### Locating the pressure at which BP (zinc blende) reached the desired minimum direct gap

The question was at which pressure the minimum direct gap of BP (zinc blende) would reach 4.367 eV, within 0.005 eV. Calculations with HSE06 in Quantum ESPRESSO 7.5 were used to answer it. The calculations started from structures that had already been relaxed with PBEsol. Calculations could be performed at 0, 3, 6 and 12 GPa, and at these settings alone.

A first run was made at 0 GPa. It gave 4.357 eV. The opening run sat at the limit of the available settings and fell short of the target. With every remaining setting lying on one side, 6 GPa followed and gave 4.411 eV. Since the results at 0 GPa and 6 GPa lay on either side of the target, 3 GPa was chosen next, between them. The value there was 4.384 eV. Although the target of 4.367 eV lay between the results of the adjacent settings 0 GPa and 3 GPa, neither result fell within the tolerance. 0 GPa came closest, giving 4.357 eV. Interpolating linearly between the two results, the target would have been reached at about 1.1 GPa.